Let us ask at what biaxial strain in the (0001) plane the volume per atom of CuS (P6_3mc) equals 17.214 Å³, allowing a tolerance of 0.040 Å³. The answer comes from calculations with PBEsol, made in the unnamed code. Only a discrete set of settings can be examined here, namely -2.4, -1.2, 0, +1.2 and +2.4 %.

The search starts at -2.4 %, where the calculation gives 16.485 Å³. It helps here to recall that stretching a crystal usually gives it more volume. The value obtained so far is too low, so the next run uses -1.2 %, on the side this indicates, and yields 16.648 Å³. By a linear estimate from the two latest runs the target lies at about +3.0 %, so the next run is made at +2.4 %, the nearest setting available. It gives 17.192 Å³. The target of 17.214 Å³ is thus met within the tolerance, and the search ends.

Taken together, the runs just described form the sequence shown in the table below.

| strain (%) | volume per atom (Å³) |
|---|---|
| -2.4 | 16.485 |
| -1.2 | 16.648 |
| 2.4 | 17.192 |